**Finding a crystal with a given net spin moment per atom among films with (100) faces**

This page records a search among 12 films with (100) faces for a net spin moment per atom of 1.84 μB, with a tolerance of 0.06 μB. Each candidate is calculated in turn with r2SCAN in the unnamed plane-wave code. The crystal structures were relaxed beforehand with PBEsol. The table below lists the density of states near the Fermi level for each candidate, taken from earlier calculations.

| candidate | crystal structure | film | DOS within 0.2 eV of the Fermi level (states/eV per atom) |
|---|---|---|---|
| VWO4(100) | Cmmm | 9.9 Å | 0.3 |
| MnP(100) | Pnma | 10.3 Å | 0.5 |
| MnFe5(100) | P2/m | 7.2 Å | 0.8 |
| Mn3Co3H2F10(100) | – | 10 Å, H at the surface | 0.3 |
| Mn3Co3Br2F10(100) | – | 10 Å, Br at the surface | 0.2 |
| V2SeO3(100) | – | 9 Å, Se at the surface | 0.3 |
| FeNi(100) | C2/m | 4.1 Å | 0.9 |
| Fe2Co3NiIr(100) | – | 10 Å, Ir at the surface | 0.8 |
| ThFe2SiC(100) | Cmcm | 7.7 Å | 0.6 |
| FeCoNi(100) | I4mm | 6.1 Å | 0.8 |
| MnFeB2(100) | – | 7 Å, Fe at the surface | 0.5 |
| Fe2Co3NiPt(100) | – | 10 Å, Pt at the surface | 0.8 |

Previous results for films with (100) faces point to a trend: a higher density of states near the Fermi level mostly comes with a larger net spin moment per atom. The search follows this trend.

1. A first calculation, for Mn3Co3Br2F10(100), yields a net spin moment per atom of 1.31 μB.
2. The result is too low. Choosing a higher density of states near the Fermi level, we take VWO4(100), whose density of states near the Fermi level is 0.3 states/eV per atom, and get 0.29 μB.
3. Against the rule of thumb, VWO4(100) ends up further from the target. The density of states near the Fermi level is therefore only part of the picture, and the search continues. Since the value is too low, a crystal with a higher density of states near the Fermi level comes next. That is FeNi(100), at 0.9 states/eV per atom, and it yields 1.84 μB.

This is the crystal in question, found after three runs.